Adjusting the pressure to reach a wanted density in AlAgO2 (R3m)

Our target is a density of 6.27 g/cm³ for AlAgO2 (R3m), with a tolerance of 0.01 g/cm³. The quantity to vary is the pressure. Calculations are done with PBE in Quantum ESPRESSO 7.5. The allowed settings are 0, 1.5, 3 and 4.5 GPa, and no others.

Step 1: run at 0 GPa. The value is 6.22 g/cm³.

Physics helps here: pressure raises the density. The current value is too low. So we move to 3 GPa. Its result is 6.34 g/cm³.

The linear estimate is 1.2 GPa. Of the available settings, 1.5 GPa is nearest. It yields 6.28 g/cm³.

The value matches the target within the tolerance. The search is complete after three runs.